This search looks for the strain along [100] under uniaxial stress at which the transverse strain of PbCl2 (Pnma) equals -0.434 %, to within 0.050 %. All runs are done with PBEsol in the unnamed plane-wave code. A run can be set up at -1.6, -0.8, +0.8 and +1.6 %, but not at any other setting.

The search starts at +0.8 %. The result is -0.229 %. The current result is too high, and a crystal that is stretched in one direction usually shrinks across it. The search therefore continues with +1.6 %, which gives -0.450 %. This is within the tolerance. The search is complete. Interpolated between the runs, -0.434 % itself lies at about +1.542 %.